### The pressure at which B13N2 (R-3m) reaches the wanted lattice parameter c

For B13N2 (R-3m), we want a lattice parameter c of 12.300 Å (within 0.010 Å) and ask which pressure gives it. Calculations with PET-MAD-S 1.6 in UPET 0.3.1 were used to find out. Only the settings 0, 4, 8 and 16 GPa were possible for the runs.

We started at 0 GPa and got 12.372 Å.

So far the value is too high. We know that pressure usually shortens the lattice parameters, so the next step was 4 GPa, which gave 12.299 Å.

That lies within the tolerance of the target, so no more runs are needed.

An interpolation between the runs puts the exact value of 12.300 Å at about 3.95 GPa.